A search among crystals of two elements for a chosen minimum direct gap

I searched 14 crystals of two elements for a minimum direct gap of 3.565 eV, allowing 0.200 eV. The calculations were made with LDA in Quantum ESPRESSO, one candidate after another.

From earlier calculations, the mean nearest-neighbour distance of every candidate is already known. The values are as follows.

```
candidate           mean nearest-neighbour distance (Å)
CdTe (zinc blende)                                2.777
PbI2 (Pnma)                                       3.139
HfO2 (P4_2/nmc)                                   2.059
TiO2 (I4_1/amd)                                   1.914
Al2Te3 (Cc)                                       2.579
CuBr (zinc blende)                                2.384
LiF (rock salt)                                   1.951
GeO2 (P3_221)                                     1.740
RuSe2 (Pnnm)                                      2.423
SnO2 (I4_1/amd)                                   2.045
SrO (zinc blende)                                 2.372
WSe2 (P6_3/mmc)                                   2.512
CaO (rock salt)                                   2.355
SiO2 (Fd-3m)                                      1.599
```

The search was guided by a trend seen in earlier results for crystals of two elements, namely that a larger mean nearest-neighbour distance mostly comes with a smaller minimum direct gap.

Starting with WSe2, I obtained a minimum direct gap of 1.611 eV. As the value was too low, I moved to HfO2, whose mean nearest-neighbour distance of 2.059 Å is smaller. It gave 4.681 eV. From a linear estimate through the last two results, a mean nearest-neighbour distance of about 2.224 Å would be needed. The nearest candidate left was CaO, at 2.355 Å, giving 3.812 eV. A straight line through the last two results puts the target at a mean nearest-neighbour distance of about 2.439 Å. Of the candidates left, RuSe2 comes nearest, at 2.423 Å, and it gave 1.093 eV. To bring the value up, the next crystal needed a smaller mean nearest-neighbour distance. I took SrO, with 2.372 Å, and the result was 3.429 eV. This is the crystal sought. The search took five runs in total.